The search covers 16 crystals that contain carbon, and ends when a candidate with a density of 10.9 g/cm³, within 0.3 g/cm³, is found. Each PBEsol calculation is done in GPAW. For each candidate, the mean atomic mass is known in advance:

| candidate | mean atomic mass (u) |
|---|---|
| Hf2VC3 (P-3m1) | 74.0 |
| Ti4CN2 (I4/mmm) | 33.1 |
| Mn3ZnC (Pm-3m) | 48.4 |
| TaMoC2 (P4/mmm) | 75.2 |
| GeC7 (Cm) | 19.6 |
| ZrTi2MoC4 (C2/m) | 41.4 |
| Ti2NbCN2 (I4mm) | 38.1 |
| Zr3W3C5 (Cm) | 80.5 |
| Nb4SiC3 (P6_3/mmc) | 54.5 |
| Zr2SiC (R-3m) | 55.6 |
| Ta4WC5 (C2/m) | 96.8 |
| GeC (Pnnm) | 42.3 |
| YTaC2 (R-3m) | 73.5 |
| HfTaMoC3 (P3m1) | 81.9 |
| HfSi5Ge3C3 (P3m1) | 47.7 |
| HgGeB2C (Pmn2_1) | 61.4 |

For crystals that contain carbon, previous results suggest that the density is mostly higher when the mean atomic mass is higher, and the candidates are chosen with this in mind.

The search starts with HfSi5Ge3C3, which gives 5.4 g/cm³. The value is below the target. The next candidate has a higher mean atomic mass: HfTaMoC3, at 81.9 u, which gives 12.3 g/cm³. A linear estimate from the last two results points to a mean atomic mass of roughly 75.0 u. The closest remaining candidate is TaMoC2, at 75.2 u, which gives 11.8 g/cm³. Drawing a straight line through the two latest results gives a mean atomic mass of about 63.1 u. HgGeB2C, with 61.4 u, is the nearest of those remaining and gives 7.0 g/cm³. The last two results, joined by a straight line, reach the target at a mean atomic mass of approximately 72.6 u. The next candidate is therefore YTaC2 (73.5 u), giving 9.5 g/cm³. Too low, so Hf2VC3 is chosen next for its higher mean atomic mass of 74.0 u. Its result is 11.0 g/cm³. This is the crystal being sought, so the search ends here.